## Searching crystals with the rock-salt structure for a wanted Grüneisen parameter

The task: among 8 crystals with the rock-salt structure, find one whose Grüneisen parameter is 2.8, within 0.1. We run PBE in VASP for one crystal at a time.

From earlier calculations, each candidate has a known formation energy. The table collects them.

| candidate | formation energy (eV/atom) |
|---|---|
| BaSe | -2.0839 |
| NbC | -0.6182 |
| NaBr | -1.6486 |
| ScN | -1.9175 |
| PbSe | -0.5716 |
| LiF | -2.9644 |
| TiC | -0.8901 |
| HfC | -1.0140 |

Earlier results give us a rule of thumb for crystals with the rock-salt structure. When the formation energy is higher, the Grüneisen parameter is mostly larger too. This guides which candidate we try.

The first candidate is LiF. Its Grüneisen parameter comes out as 1.8. Too low. The next candidate should have a higher formation energy. We choose HfC, whose formation energy is -1.0140 eV/atom, and get 1.6. The result for HfC moved away from the target. That goes against the rule of thumb. So the formation energy is not all that counts. The search goes on. We are below the target. So we look for a higher formation energy. PbSe, at -0.5716 eV/atom, gives 2.8. The search is over after three runs: this crystal is the one we were looking for.